## A search over the biaxial strain in the (0001) plane for a wanted strain normal to the plane of Fe3Ni3Pt (R3m)

At which biaxial strain in the (0001) plane does the strain normal to the plane of Fe3Ni3Pt (R3m) reach 1.5 %, within 0.2 %? This is answered by calculations with EAM in LAMMPS 22 Jul 2025. Within this protocol, a run can be made at each of -2.4, -1.2, +1.2 and +2.4 %, and at no setting outside this list.

At −1.2 %, the starting point, the calculation gives 0.7 %.

The value so far is too low. Since a crystal that is stretched in a plane usually gets thinner across it, the next run moves to −2.4 %, which gives 1.5 %.

The deviation from the target is now within the tolerance. The search therefore ends after two runs.